We looked for the share of Zn replaced by Cd that brings the band gap of Zn4TeSe2S (P-42m) to 1.370 eV (tolerance 0.030 eV), calculating with HSE06@PBE in GPAW. The crystal structures had been relaxed beforehand with r2SCAN. We can carry out calculations at 0, 25, 50, 75 and 100 %, and at no other settings.

Starting at 100 %, we obtain 1.223 eV. The opening run used the end setting and fell short. Only one side of the range is left to try, so the next run uses 75 %, giving 1.353 eV. That falls within the tolerance, which ends the search after two runs.